# Finding the shear strain between [110] and [001] that gives ZrNbO4 (P4/mmm) its wanted mean nearest-neighbour distance

For ZrNbO4 (P4/mmm), we search for the shear strain between [110] and [001] that brings the mean nearest-neighbour distance to 2.1524 Å, within 0.0007 Å. Each run uses PBEsol in the unnamed code. The available runs use 0, +1.12, +2.25 and +3.38 %, and nothing lies in between.

A first run at 0 % returns 2.1568 Å.

The search starts at the end of the available range, but the value there is too high. As a result, every remaining candidate lies on one side, and +2.25 % comes next. It yields 2.1475 Å.

A linear estimate gives about +1.1 %. Since +1.12 % is the nearest available setting, we run it and get 2.1522 Å.

That is close enough to the target of 2.1524 Å, and the search ends here.